# Finding the strain along [11-20] under uniaxial stress that gives Al2PN (R3m) a chosen volume per atom

At which strain along [11-20] under uniaxial stress does the volume per atom of Al2PN (R3m) reach 15.08 Å³, within 0.01 Å³? Calculations with PBE+D3 in CP2K 2026.2 answer this. Runs can be made at -0.5, 0, +0.5 and +1 % only.

The first run is made at 0 %. The result is 15.05 Å³. So far the value was too low. The search moved to +0.5 % because stretching a crystal usually gives it more volume. This run gave 15.09 Å³. The value is within the tolerance of the target, so the search stopped.